This section looks for a crystal among 9 crystals of space group P3m1 that contain phosphorus whose Debye temperature is 427.62 K, within 8.00 K. Candidates are calculated one after another with PBE in VASP 6.6.1. For each candidate, the table gives the mean atomic mass, which is known beforehand.

```
candidate   mean atomic mass (u)
Al3As2P                    43.63
AlGaSbP                    62.36
GaBP2                      35.62
Al6Sb2As3P                 55.10
K2Sn2SbP                   78.06
InBPN                      42.65
Li3LaAsP                   44.27
InBSbP                     69.59
Al2Ga3InP6                 46.98
```

Within crystals of space group P3m1 that contain phosphorus, earlier results point to a lower Debye temperature for those with a higher mean atomic mass, in most cases. This serves as a guide in the search.

1. The search begins with InBPN, which gives 524.42 K.
2. With the result too high, Al6Sb2As3P follows, having a higher mean atomic mass of 55.10 u. It gives 349.98 K.
3. Drawing a straight line through the last two points, the target lies near a mean atomic mass of 49.56 u. The closest candidate left is Al2Ga3InP6, at 46.98 u, with a result of 419.85 K.

This is the crystal that was looked for, so the search ends here.